At which biaxial strain in the (100) plane does the mean nearest-neighbour distance of Ni3PdSi2Ge2 (Pm) reach 2.357 Å, within 0.001 Å? We answer this with PET-OMat-S calculations in UPET. The choice is restricted to the settings 0, +0.8, +1.6 and +2.4 %, since runs are possible at these values only.

At 0 %, the starting point, the result is 2.353 Å.

It is well established that stretching a crystal usually moves its atoms apart. With the current value too low, the sensible next choice is +1.6 %, and it yields 2.360 Å.

A linear estimate through the two most recent results points to about +0.91 %. At +0.8 %, the nearest setting available, we get 2.357 Å.

This is close enough to the target of 2.357 Å, within the tolerance, and the search ends after three runs.

Here are all of the runs from this part, in the order in which they were made.

| strain (%) | mean nearest-neighbour distance (Å) |
|---|---|
| 0 | 2.353 |
| 1.6 | 2.360 |
| 0.8 | 2.357 |